The task is to find the biaxial strain in the (10-10) plane at which Ba4PdO6 (R-3c) has a mean nearest-neighbour distance of 2.3538 Å, to within 0.0004 Å, using calculations with MACE-MPA-0 in MACE. The set of possible settings is fixed: runs can be made at 0, +0.8, +1.6 and +2.4 %, but not at any other value.

Our first run is at 0 %, and it comes out at 2.3423 Å. Since the value is too low and stretching a crystal usually moves its atoms apart, there is no need to test settings on the other side. The next run, at +1.6 %, produces 2.3530 Å. We are closer now, but not yet there, so we continue in the same direction to +2.4 % and obtain 2.3540 Å. Since the value now falls within the tolerance, no further runs are needed, and the search finishes after three runs. For an exact value of 2.3538 Å, interpolation between the runs gives a setting of about +2.240 %.